Finding a target effective hole mass among crystals of space group C2/m

We look for an effective hole mass of 1.060 mₑ, within 0.030 mₑ, among 10 crystals of space group C2/m. Each candidate is calculated in turn with r2SCAN in the unnamed plane-wave code. The crystal structures were relaxed beforehand with PBE, a different method from the one used for these values.

Earlier calculations give the following values of band gap for the candidates.

| candidate | band gap (eV) |
|---|---|
| Sc3Ga2N5 | 1.553 |
| YAlN2 | 2.337 |
| Sc3In2N5 | 1.997 |
| Sc7InN8 | 0.749 |
| Sc7GaN8 | 0.609 |
| YSc7N8 | 0.384 |
| Na2AgBi3S6 | 1.201 |
| LaLuSc2Al4O12 | 4.210 |
| Sc7AlN8 | 0.497 |
| KHf2BiO6 | 3.369 |

To choose among the candidates, we use what earlier results show for crystals of space group C2/m: a larger band gap mostly comes with a larger effective hole mass. First calculated: Na2AgBi3S6, giving 0.514 mₑ. That is below the target, so the next candidate has a larger band gap: YAlN2, at 2.337 eV. It gives 1.052 mₑ. The result is within the tolerance. This is the crystal we were searching for.